### Target mean nearest-neighbour distance of AlGaPN (Pmm2) and the biaxial strain in the (010) plane that yields it

For AlGaPN (Pmm2), we vary the biaxial strain in the (010) plane until the mean nearest-neighbour distance matches 2.0657 Å within 0.0010 Å. All runs use MACE-MPA-0 in MACE. The available settings are limited to -1, -0.5, 0, +0.5 and +1 %.

We start at +1 % and obtain 2.0809 Å. So far the result is too high. From physics, stretching a crystal usually moves its atoms apart. This points to 0 %, and the run gives 2.0708 Å.

The last two runs define a straight line that meets the target at about -0.50 %. We therefore calculate at -0.5 %, the nearest option, which gives 2.0659 Å. The search therefore ends after three runs, since the result falls within the tolerance.